Selecting among crystals of four elements by volume per atom

The aim here is to find which of 10 crystals of four elements has a volume per atom of 11.1 Å³ within 0.5 Å³, calculating the volume per atom with PET-OMAD-S+D3(BJ) in UPET for one candidate at a time.

The candidates are listed below together with their mean atomic mass, known in advance.

\begin{tabular}{lr}
\hline
candidate & mean atomic mass (u) \\
\hline
KLaTi2O6 (Amm2) & 37 \\
Al3GaInAs5 (Pm) & 64 \\
YSc5GaN7 (Cm) & 34 \\
MgCdHgS3 (P3m1) & 72 \\
Sc2TiGeO6 (R3) & 31 \\
GaCuPCl (I2\_12\_12\_1) & 50 \\
Al2GaSb2As (Imm2) & 74 \\
Ga2Cu2SeS3 (C2) & 55 \\
Al5Ga2In3As10 (Pm) & 68 \\
ScAl2InN4 (Pm) & 34 \\
\hline
\end{tabular}

Since earlier results for crystals of four elements mostly pair a higher mean atomic mass with a larger volume per atom, candidates were chosen with this in mind.

The search begins with ScAl2InN4, which gives a volume per atom of 12.3 Å³. Being too high, the result leads to Sc2TiGeO6, a candidate with a lower mean atomic mass of 31 u. Its calculation gives 11.4 Å³. This is the crystal the search was looking for, so no further candidates were examined.